For ScB2 (P6/mmm), the goal is an elastic constant C12 of 70 GPa within 2 GPa, and PBEsol calculations in VASP are used to find the pressure that achieves it. Runs were possible at 0, 5, 10, 15 and 20 GPa and at no other settings, which limits the question to these points.

The first run, at 20 GPa, gives 90 GPa.

With the first run at a limit of the range and its value too high, the search could move in one direction only. It turned next to 10 GPa, and the result was 70 GPa.

That is close enough to the target of 70 GPa, and the search is complete after two runs.